**Finding the pressure at which GaSb (zinc blende) reaches a target entropy at 298 K**

For GaSb (zinc blende), we look for the pressure that gives an entropy at 298 K of 38.42 J/(K·mol of atoms) within 0.05 J/(K·mol of atoms). Each run is a calculation with PBEsol in Quantum ESPRESSO. Only the settings 0, 1, 2, 3 and 4 GPa can be used in the calculations.

We begin at 0 GPa and obtain 38.72 J/(K·mol of atoms).

An initial value above the target, obtained at the limit of the range, left settings on only one side to try. Next was 1 GPa: 38.42 J/(K·mol of atoms). This result lies within the tolerance of the target, and the search ends here.